The aim here is to find the biaxial strain in the (111) plane at which the density of BaSnO3 (cubic perovskite) comes to 7.177 g/cm³, within 0.020 g/cm³. Each step is a rigid-ion Morse calculation run in LAMMPS. Calculations are available only at -1.5, 0, +1.5 and +3 %, so the answer has to be one of these settings.

We begin at +1.5 % and obtain 7.045 g/cm³. With the value too low, the relevant fact is that stretching a crystal usually lowers its density. Accordingly the next run uses -1.5 %, giving 7.341 g/cm³. A linear estimate based on the last two results gives about +0.2 %. The closest setting available is 0 %, and there the result is 7.191 g/cm³. The result is therefore acceptable and no further runs are needed.